Which value of the biaxial strain in the (001) plane gives GaIn5As6 (Cm) the wanted volume per atom

At which biaxial strain in the (001) plane does the volume per atom of GaIn5As6 (Cm) come to 29.7 Å³, within 0.1 Å³? We answered this with MACE-MPA-0 calculations in MACE. Only 0, +1.2, +2.4 and +3.6 % are available as settings for the runs.

The first run, at 0 %, gives 28.8 Å³. It is known that stretching a crystal usually gives it more volume. The result so far was too low, so the next setting was +1.2 %. This gave 29.2 Å³.

A straight line through the last two runs reaches the target at about +2.7 %. The nearest available setting is +2.4 %, which gives 29.7 Å³. The result is close enough to 29.7 Å³, so no further runs were needed.